## Crystals that contain nickel with a given transverse speed of sound

The transverse speed of sound of 11 crystals that contain nickel is calculated one by one with PET-OMat-S in UPET until one comes to 1.568 km/s within 0.060 km/s.

The following values of mean nearest-neighbour distance come from earlier calculations on the candidates.

| candidate | structure | mean nearest-neighbour distance (Å) |
|---|---|---|
| CoNiPd2 | P2/m | 2.6293 |
| AlGaNiRu | P4mm | 2.5572 |
| Ni2IrRuSi8 | P4/mmm | 2.3841 |
| NiCu2Ag | P4/mmm | 2.6269 |
| Mn3NiPdPt | Pmm2 | 2.6346 |
| NiPt4Mo2Si5 | Pm | 2.4398 |
| NiPdSn8 | C222 | 2.7520 |
| CoNiCu | P3m1 | 2.4646 |
| Nb3Co2NiRu6 | Pmm2 | 2.6748 |
| Fe3CoNi4B4 | Amm2 | 2.1205 |
| Co2Ni3O5 | R-3m | 2.1223 |

Earlier results for crystals that contain nickel show that those with a larger mean nearest-neighbour distance mostly have a lower transverse speed of sound. This trend guides the choice of candidates, and it applies only to crystals that contain nickel.

A first calculation for NiCu2Ag yields 2.241 km/s. Too high: the search moves to a larger mean nearest-neighbour distance, choosing NiPdSn8 (2.7520 Å). The result is 1.588 km/s. This matches the target of 1.568 km/s within the tolerance, so the crystal is the one looked for.